Screening crystals that contain sodium for a target band gap

This memo tracks a search over 10 crystals that contain sodium. Target band gap: 4.34 eV, within 0.20 eV. Runs use HSEsol in VASP 6.6.1, one crystal at a time. All geometries come from a prior relaxation with PBEsol. The table lists the known mean atomic mass of each candidate.

| candidate | structure | mean atomic mass (u) |
|---|---|---|
| NaInSe2 | R-3m | 73.94 |
| Na6BiAs | P-6m2 | 52.73 |
| NaFeSe2 | P4_12_12 | 59.19 |
| Na3As | Fm-3m | 35.97 |
| NaFeS2 | P4_12_12 | 35.74 |
| NaLi7O4 | Cm | 11.30 |
| KNaNb2O6 | R3 | 34.39 |
| NaFeO2 | P4_12_12 | 27.71 |
| CsNaF2 | P4/mmm | 48.47 |
| Na3Sb | Fm-3m | 47.68 |

In earlier results for crystals that contain sodium, mean atomic mass and band gap mostly move in opposite directions. A higher mean atomic mass points to a smaller band gap. The next candidate is picked on that basis.

Start: KNaNb2O6, with a band gap of 3.50 eV. Too low, so we look for a lower mean atomic mass. NaFeO2 has 27.71 u. It gives 4.46 eV. This is the crystal in question, and the search is done.